The goal is a mean nearest-neighbour distance of 2.363 Å for MnNi (CsCl type), within 0.006 Å. We vary the strain along [111] under uniaxial stress and calculate each setting with MEAM in LAMMPS 22 Jul 2025. We can run the calculations only at -4.5, -3, -1.5 and 0 %.

The first run, at 0 %, gives 2.476 Å. With the value too high, we turn to −3 %, because stretching a crystal usually moves its atoms apart. This run gives 2.401 Å. Fitting a straight line to the last two runs puts the target near −4.5 %. We take −4.5 %, the closest setting, which yields 2.364 Å. The result falls within the tolerance, and we stop after three runs.